The biaxial strain in the (110) plane at which GaAs (zinc blende) reaches a desired mean nearest-neighbour distance

We look for the biaxial strain in the (110) plane that brings the mean nearest-neighbour distance of GaAs (zinc blende) to 2.508 Å, within 0.002 Å, using PBE calculations in GPAW 26.7.0. We can compute the crystal only at -1.5, -0.75, 0, +0.75 and +1.5 %.

We start at 0 % and obtain 2.498 Å. The value so far is too low. Since stretching a crystal usually moves its atoms apart, the next run moves to +1.5 %, which gives 2.508 Å. This result lies close enough to the target of 2.508 Å, and the search ends after two runs.